**On the pressure at which La2ScInO6 (P2_1/c) attains a set band gap**

For La2ScInO6 (P2_1/c), the pressure is varied until the band gap equals 5.58 eV within 0.02 eV. All runs use r2SCANh in VASP. Prior to these calculations, all structures had been relaxed with HSE06. The available settings are limited to 0, 3, 6 and 9 GPa.

First, 0 GPa is tried, giving 5.19 eV. An extreme setting was used first and produced a result below the target. Only one side of the range is left to search. 3 GPa gave 5.33 eV. A straight line through the two latest results meets the target at about 8.4 GPa. The setting 9 GPa is taken as nearest and gives 5.59 eV. This result lies within the tolerance, so no further runs are needed. Total: three runs.